**Searching crystals of space group P-1 that contain molybdenum for a target lattice parameter a**

Among 9 crystals of space group P-1 that contain molybdenum, which one has a lattice parameter a of 5.251 Å, within 0.020 Å? We calculate the lattice parameter a one candidate at a time with PET-OMat-S in UPET 0.3.1. To guide the choice, this is the mean atomic mass of every candidate, already known:

\begin{tabular}{lr}
\hline
candidate & mean atomic mass (u) \\
\hline
WMoO6 & 47.0 \\
TiAl12WMo2 & 46.7 \\
TaNbMo2O8 & 49.5 \\
Mo6PbSe4S4 & 81.8 \\
Li2CuMo2O8 & 30.6 \\
Ir2WMoO8 & 66.0 \\
TaW12Mo & 177.4 \\
WMo3 & 117.9 \\
TiTa8NbMo2 & 148.4 \\
\hline
\end{tabular}

So, going by earlier results for crystals of space group P-1 that contain molybdenum, a higher mean atomic mass mostly means a larger lattice parameter a, and that is how the candidate is chosen.

First up is Ir2WMoO8, which gives 4.649 Å.

We're below the target, so we pick WMo3, whose mean atomic mass of 117.9 u is higher. That gives 5.252 Å.

So the search stops here, since this crystal is the one we were after, found after two runs.